The target is a band gap of 2.1 eV, with a tolerance of 0.2 eV, among 13 crystals of three elements. Each candidate is calculated separately with HSE06+D3(BJ)-ATM in the unnamed plane-wave code. Before these calculations, the structures had been relaxed with PBEsol.

Here is the mean atomic mass for all candidates, which was known beforehand.

```
candidate         structure  mean atomic mass (u)
Ti2SnO6                  C2                 34.49
Nb2Hg2O7              Fd-3m                 63.54
LaScO3                 Pnma                 46.37
SiGeO4               I4_1md                 27.45
TiSi2O6                  C2                 22.23
Si4GeC5                 R3m                 24.50
In2AuSb3               Imm2                131.98
AlGa5N6                P3m1                 38.30
Ga3AlAs4                R3m                 66.98
SrRuO3     cubic perovskite                 47.34
MgZnSe2                 R3m                 61.91
LuYO3                  R-3c                 62.37
AlIn5N6                P3m1                 57.09
```

Among crystals of three elements, a higher mean atomic mass has mostly gone with a smaller band gap in earlier results, so the next candidate is chosen accordingly.

I started with Ti2SnO6 and got a band gap of 5.4 eV.

The last result lies above the target. Going to a higher mean atomic mass, the choice is Ga3AlAs4 with 66.98 u, giving 1.6 eV.

A straight line through the last two results puts the target at a mean atomic mass of about 62.71 u. Of the remaining candidates, LuYO3 comes closest with 62.37 u, and it gives 4.9 eV.

The result is above the target, so I moved to a crystal with a higher mean atomic mass, namely Nb2Hg2O7 at 63.54 u. It gives 2.1 eV.

The value is acceptably close to 2.1 eV, which makes this crystal the answer.